To establish the biaxial strain in the (001) plane that gives AlGaPN (Cm) a strain normal to the plane of 1.12 %, within 0.10 %, a series of PBEsol calculations is run in VASP 6.6.1. Calculations are available only at -1.6, -0.8, +0.8 and +1.6 %.

At -0.8 %, the starting point, the calculation gives 0.73 %. Because a crystal that is stretched in a plane usually gets thinner across it, a value that is too low points to -1.6 % as the next setting. This run gives 1.46 %. The target of 1.12 % lies between the results for -1.6 % and -0.8 %, which are neighbouring settings, but neither result is within the tolerance. The closer of the two is -1.6 %, with 1.46 %. Linear interpolation between the two results reaches the target at about -1.23 %.